The aim is to find the pressure at which the minimum optical phonon frequency of CS2 (Cmce) reaches 72.50 cm⁻¹, within 2.00 cm⁻¹. Calculations with HSE06+D3 in VASP 6.6.1 answer this. Only the settings 0, 1.5, 3 and 6 GPa were available for the runs.

At 3 GPa, the calculation yields 52.55 cm⁻¹. This undershoots the target. To learn which way to move, we try 0 GPa. The result is 26.50 cm⁻¹.

The last two runs suggest, on a straight line, a setting of about 5.3 GPa. The closest available choice is 6 GPa, which gives 72.55 cm⁻¹. The tolerance is met, and the search stops after three runs.